To find the biaxial strain in the (001) plane at which Co2B (I4/mcm) attains a density of states near the Fermi level of 1.31 states/eV per atom, within 0.02 states/eV per atom, we performed a series of PBE calculations with VASP 6.6.1. Since runs are possible only at -1.5, 0, +1.5 and +3 %, the answer is restricted to these values.

We began at 0 %, where the calculation yields 1.03 states/eV per atom. The value is below the target, but a single point cannot reveal which way to move, so a further calculation at −1.5 % was performed. It gives 0.92 states/eV per atom. A straight line through the last two results reaches the target at about +3.8 %. The nearest available setting is +3 %, which gives 1.31 states/eV per atom. This is close enough to the target of 1.31 states/eV per atom to fall within the tolerance, which ended the search.